For NaCrSe2 (C2/m), I'm looking for the pressure that gives a volume per atom of 20.77 Å³ ± 0.08 Å³, using PBE in VASP. The runs are limited to the following settings: 0, 1, 2 and 3 GPa.

Starting point 3 GPa, result 19.84 Å³. The value so far is too low. Since pressure lowers the volume per atom, the next run goes to 2 GPa, which gives 20.18 Å³. The last two runs, joined by a straight line, hit the target at roughly 0.3 GPa. 0 GPa is the nearest setting I can use, and it gives 20.97 Å³. The results at 0 GPa and 2 GPa bracket the target. The run at 1 GPa, which lies between them, gives 20.56 Å³. No setting hits the target. 0 GPa and 1 GPa are neighbours and their results bracket 20.77 Å³, yet both fall outside the tolerance. Best of the two is 0 GPa at 20.97 Å³. Interpolating linearly, the target would be reached near 0.5 GPa.